The strain normal to the plane of HgSe (P3_221) should come to 0.857 %, within 0.090 %. I searched for the biaxial strain in the (0001) plane that does this, using PBE+D3(BJ) in GPAW. The calculations can only be done at -1, -0.5, +0.5 and +1 %, so those are the values to pick from.

The first run, at +0.5 %, gave -0.435 %. So far the value is too low. Since a crystal that is stretched in a plane usually gets thinner across it, the next setting should be -0.5 %. It gives 0.447 %.

A straight line through the last two runs reaches the target at about -0.96 %. The nearest available setting is -1 %. It gave 0.894 %. This lies within the tolerance of the target. The search took three runs.